The aim of this part is to find the thickness of a film with (001) faces at which the density of states near the Fermi level of MoSi2 (I4/mmm) reaches 0.32 states/eV per atom, to within 0.04 states/eV per atom, using PBEsol calculations in VASP 6.6.1. Only the settings 3.9, 7.8, 11.7 and 15.6 Å were available for the runs.

At 15.6 Å, the first calculation gives 0.25 states/eV per atom.

A value below the target was obtained in the first run, which used a setting at one end of the range. The search is therefore continued on the one remaining side, with 11.7 Å. The result is 0.34 states/eV per atom.

This value is sufficiently close to the target, and so no further runs were needed.